### Finding the biaxial strain in the (10-10) plane that gives MgCdS2 (P3m1) its wanted mean nearest-neighbour distance

This search asks at which biaxial strain in the (10-10) plane MgCdS2 (P3m1) reaches a mean nearest-neighbour distance of 2.4921 Å, within 0.0010 Å. VASP with MS1 supplies the values. The available runs use -1, 0, +1 and +2 %, and nothing lies in between.

The first run, at +2 %, gives 2.4993 Å.

So far the value is too high. We know that stretching a crystal usually moves its atoms apart. This points to +1 % as the next setting, and it yields 2.4916 Å.

That is close enough to the target of 2.4921 Å, and the search ends here.

Exactly 2.4921 Å would correspond to about +1.06 %, interpolating between the runs.